For GeBiSbSe4 (I-4m2), the pressure is sought at which the density equals 7.31 g/cm³ to within 0.04 g/cm³. The density is calculated with PBEsol using VASP 6.6.1. It should be recorded that runs were possible at 0, 2, 4 and 8 GPa and at no other settings.

A first calculation was made at 4 GPa. It gave 6.97 g/cm³. Given that pressure raises the density, a value that is too low indicates on which side the next setting should lie. Accordingly, 8 GPa was chosen and gave 7.32 g/cm³. The result agrees with the target of 7.31 g/cm³ within the tolerance, so no further runs are needed. The search took two runs. Interpolating between the runs, exactly 7.31 g/cm³ would be reached at about 7.89 GPa.